Target: a band gap of 3.79 eV, within 0.20 eV, among 12 crystals that contain nitrogen. Candidates are calculated one at a time with HSE06 in VASP. The calculations use structures relaxed earlier with r2SCAN. Known mean atomic mass for all candidates:

```
candidate    structure  mean atomic mass (u)
ScAlGa2N4         P3m1                 33.43
Al5BP2N4          P3m1                 21.97
ZrHfTiRuN4        P2/m                 59.33
BeAl2SiN4        I-42m                 18.39
LaTiNO2     I2_12_12_1                 46.56
GaIn3N4           R-3m                 58.78
TaCrN2          P4/mmm                 65.24
InBSbN            P3m1                 65.35
BeGeN2           I-42d                 27.41
AlGaIn4N6         P3m1                 53.34
AlIn3N4         P6_3mc                 53.43
Si3Ge3N8          P31c                 29.59
```

The choice relies on earlier results for crystals that contain nitrogen: where the mean atomic mass is higher, the band gap is mostly smaller.

First candidate: TaCrN2. Its band gap is 0.00 eV.

Below target. ScAlGa2N4, whose mean atomic mass is lower at 33.43 u, gives 3.84 eV.

With a target of 3.79 eV, this crystal meets the criterion, and no further crystals are needed.